## Candidates with a given density from crystals of space group Imm2

This section looks for a crystal among 13 crystals of space group Imm2 whose density is 5.459 g/cm³, within 0.100 g/cm³. Candidates are calculated one after another with PET-MAD-S 1.6 in UPET. The following table lists the known mean atomic mass of each candidate.

| candidate | mean atomic mass (u) |
|---|---|
| MgCd2SeS2 | 65.37 |
| CaSi6N8 | 21.38 |
| Al2GaSb2P | 66.36 |
| AlGa2P3 | 43.23 |
| Zr2Pb4Sb2O13 | 69.66 |
| Si3C2 | 21.66 |
| Ga4InSb3P2 | 82.09 |
| Al2Ga3Sb5 | 87.19 |
| Cu2GeSe3 | 72.77 |
| GaIn2AsN2 | 67.05 |
| ZnCd4Se5 | 90.99 |
| B5As3N2 | 30.68 |
| In5As3P2 | 86.08 |

The choice of candidates follows a pattern seen in earlier results for crystals of space group Imm2: a higher mean atomic mass mostly comes with a higher density. For Al2GaSb2P, the first candidate, the result is 4.230 g/cm³. That is too low, so a crystal with a higher mean atomic mass comes next: Al2Ga3Sb5, with 87.19 u. It gives 4.963 g/cm³. The result falls short of the target. Moving to a higher mean atomic mass, the next candidate is ZnCd4Se5 (90.99 u), which gives 5.494 g/cm³. This is the crystal that was looked for, so the search ends here.